Which thickness of a film with (11-20) faces yields a mean nearest-neighbour distance of 2.4258 Å (within 0.0008 Å) for MoP (WC type)? We answer with PET-OMat-S calculations in UPET. Only 6.5, 8.1, 9.7 and 11.3 Å are available as settings for the runs.

We begin with 8.1 Å. The result is 2.4154 Å. The result lies below the target. To find the direction, we run at 6.5 Å, which yields 2.4085 Å. The direction is wrong. At 9.7 Å, on the other side, we obtain 2.4209 Å. That moves toward the target but falls short, so the next run is at 11.3 Å, which yields 2.4255 Å. With this run the target 2.4258 Å is met within the tolerance. The search is complete after four runs.